Finding the isotropic strain that gives PtTe2 (P-3m1) a target shortest interatomic distance

At which isotropic strain does the shortest interatomic distance of PtTe2 (P-3m1) come to 2.719 Å, within 0.002 Å? To answer this, PBE+D3(BJ) calculations are run in the unnamed code at several settings. Runs are available only at the following settings: -3, -2, -1.5, -0.5, 0, +0.5, +1, +1.5, +2, +2.5 and +3 %.

The search starts at +0.5 %, where the result is 2.714 Å. The current result is too low. Since stretching the lattice lengthens the bonds, the next setting is chosen on the side that corrects this, which is +2.5 %. It gives 2.744 Å. The last two results define a straight line that reaches the target at about +0.83 %. Since the closest setting available is +1 %, the next run uses it and gives 2.722 Å. The target of 2.719 Å lies between the results for +0.5 % and +1 %, which are neighbouring settings, but neither result is within the tolerance. The closest is +1 %, with 2.722 Å. A straight line between the two results reaches the target at about +0.81 %.

Each run mentioned above is summarised in the table that follows, in the order it was made.

```
strain (%)  shortest distance (Å)
0.5                         2.714
2.5                         2.744
1                           2.722
```